H3C4N (P-1): vary pressure until the lattice parameter b is 8.349 Å (tolerance 0.020 Å). Calculated with r2SCAN+D3(BJ) using the unnamed code. Runs are available only at 0, 0.5, 1 and 1.5 GPa.

The first calculation, at 0 GPa, gives 8.536 Å. 0.5 GPa was chosen next because pressure usually shortens the lattice parameters and the value so far is too high. It gives 8.358 Å. That meets the tolerance. No further runs needed.